# Locating the share of Hf replaced by Ti at which ZrHf3O8 (I-42m) attains a given lattice parameter a

Using PBEsol in VASP, we determined the share of Hf replaced by Ti required for the lattice parameter a of ZrHf3O8 (I-42m) to equal 5.031 Å within 0.010 Å. Runs are available at 0, 33.3, 66.7 and 100 % and at no other settings.

The first run was performed at 33.3 % and gave 4.999 Å.

The result lies below the target. To establish the trend, a second point was calculated at 0 %, giving 5.036 Å.

With this value inside the tolerance, the search was concluded.